We search 10 aluminium-doped crystals for a crystal whose maximum gap near the Fermi level is 4.8 eV to within 0.1 eV. Each candidate is calculated separately with r2SCAN, using VASP.

Earlier calculations provide the distance to the site's neighbours of all candidates, listed here.

| candidate | crystal structure | defect | mean distance to neighbours (Å) |
|---|---|---|---|
| In3Ag3Hg2Te8 | P-4 | Al-doped, cell of 32 atoms | 2.661 |
| Sn3N4 | P6_3/m | Al-doped, cell of 28 atoms | 1.889 |
| HfGe5N8 | I-4 | Al-doped, cell of 28 atoms | 1.909 |
| Si3Ge5 | P3m1 | Al-doped, cell of 32 atoms | 2.430 |
| SiGeSn2O8 | Cmmm | Al-doped, cell of 24 atoms | 1.926 |
| BN | zinc blende | Al-doped, cell of 54 atoms | 1.747 |
| MgZn2O3 | R3 | Al-doped, cell of 24 atoms | 1.795 |
| MgZn2Se3 | P3m1 | Al-doped, cell of 24 atoms | 2.453 |
| Ga2InN3 | P6_3mc | Al-doped, cell of 36 atoms | 1.930 |
| Si5Ge9 | R3m | Al-doped, cell of 42 atoms | 2.442 |

The choice is guided by earlier results for aluminium-doped crystals, in which a larger distance to the site's neighbours mostly goes with a smaller maximum gap near the Fermi level. The search begins with Al-doped SiGeSn2O8, for which the maximum gap near the Fermi level is 2.8 eV. The value is too low. Al-doped BN, whose distance to the site's neighbours is smaller at 1.747 Å, comes next and gives 4.8 eV. That is within the tolerance, so the search ends with this crystal.